### Which of the crystals that contain germanium has the wanted elastic constant C44

Candidates are 12 crystals that contain germanium. Want elastic constant C44 at 70 GPa, within 2 GPa. PET-MAD-S 1.6 in UPET 0.3.1, one at a time. Known from earlier runs: the volume per atom of each candidate. See the table.

| candidate | structure | volume per atom (Å³) |
|---|---|---|
| Si4Ge3SnC8 | R3m | 11.66 |
| MoGeC2 | R3m | 12.46 |
| Ga2GeTe | I-42d | 26.41 |
| Sc2GeS | R-3m | 19.49 |
| GeSnTeSe | R3m | 28.47 |
| CaMoGeO6 | P312 | 12.29 |
| Y3Ge2F | P-4m2 | 23.84 |
| Ge2Sn3PbC2 | R3m | 22.61 |
| ThGeSe | I4/mmm | 24.27 |
| GeSnO3 | cubic perovskite | 12.94 |
| TaRuGe | P-6m2 | 15.26 |
| GeO2 | P3_121 | 13.68 |

For crystals that contain germanium, a larger volume per atom mostly goes with a lower elastic constant C44. That is from earlier results. We use it to pick the next candidate.

First candidate: GeO2. Elastic constant C44: 35 GPa.

Too low a result points to a smaller volume per atom, and Si4Ge3SnC8, at 11.66 Å³, is calculated next, yielding 137 GPa.

Linear estimate for volume per atom: 12.99 Å³. GeSnO3 is closest among those left, with 12.94 Å³. Value 62 GPa.

From the last two results, a straight line points to a volume per atom of about 12.80 Å³. Ran MoGeC2 (12.46 Å³): 71 GPa.

That matches the target of 70 GPa. This is the crystal we looked for.